The question is at which biaxial strain in the (0001) plane the density of TiSiC2 (R3m) reaches 3.446 g/cm³, within 0.008 g/cm³. I answered it with PBE calculations in SIESTA 5.4.2. I can only run it at -0.75, 0, +0.75 and +1.5 %.

At +0.75 %, the first result is 3.430 g/cm³. Right now the value is too low. Since stretching a crystal usually lowers its density, I moved to -0.75 %. The value there is 3.506 g/cm³. Since the target falls between -0.75 % and +0.75 %, I tried 0 %. That gives 3.468 g/cm³. The target of 3.446 g/cm³ lies between the results for 0 % and +0.75 %. These two are neighbouring settings. Neither result is within the tolerance. The closer one is +0.75 %, with 3.430 g/cm³. A straight line between the two results would reach the target at about +0.43 %.